Matching a wanted band gap within crystals of space group P3m1

Which of 10 crystals of space group P3m1 has a band gap of 0.687 eV, within 0.050 eV? The band gap is calculated with PW91 in FLEUR MaX-R8.1, one candidate at a time. These calculations start from structures relaxed beforehand with PBE. The known mean atomic mass of the candidates is as follows.

\begin{tabular}{lr}
\hline
candidate & mean atomic mass (u) \\
\hline
GaAlP2 & 39.66 \\
YScAlN3 & 33.81 \\
TiAl2Ag & 52.43 \\
YScGaN3 & 40.93 \\
Zr3Hf3Al6C10 & 49.60 \\
Zn3HgSeS3 & 71.49 \\
TaNbCN & 74.97 \\
HfTiCN & 63.09 \\
YScInN3 & 48.45 \\
Co3Ir2Ru & 110.38 \\
\hline
\end{tabular}

Among crystals of space group P3m1, earlier results link a higher mean atomic mass to a smaller band gap in most cases. This guides the search. GaAlP2 is calculated first. It gives 1.510 eV. Too high. The next candidate should have a higher mean atomic mass. Zn3HgSeS3, at 71.49 u, gives 0.708 eV. This is the crystal that was looked for. The search took two runs.